### Mean nearest-neighbour distance of NiPtGe2 (Pmn2_1) and the biaxial strain in the (001) plane required for a given value

This entry determines, by calculations with WC in SIESTA 5.4.2, the biaxial strain in the (001) plane that brings the mean nearest-neighbour distance of NiPtGe2 (Pmn2_1) to 2.4295 Å within 0.0004 Å. The settings open to calculation are restricted to -1, -0.5, 0, +0.5 and +1 %.

A first run at -1 % gives 2.4226 Å. Given that stretching a crystal usually moves its atoms apart, a value that is too low points towards -0.5 %. The run at that setting gives 2.4244 Å. From the last two runs, a linear estimate puts the target at about +0.92 %. At +1 %, the nearest setting to this, the result is 2.4316 Å. A straight line through the last two runs reaches the target at about +0.56 %. The nearest available setting, +0.5 %, gives 2.4293 Å. The result meets the target within the tolerance, and the search stops here, after four runs.